Question: at which strain along [001] under uniaxial stress does the density of TaNb2C3 (Immm) reach 9.96 g/cm³, within 0.01 g/cm³? Calculations with rev-vdW-DF2 in CP2K are used to find out. The available settings are -2.25, -1.5, -0.75 and 0 %, and no others can be run.

The first setting tried is -1.5 %, which gives 10.00 g/cm³. So far the value is too high. Known from physics: stretching a crystal usually lowers its density. Next run uses 0 % and gives 9.92 g/cm³. Straight-line estimate: -0.75 %. The run at -0.75 %, nearest to it, yields 9.96 g/cm³. Target reached, and the search ends after three runs.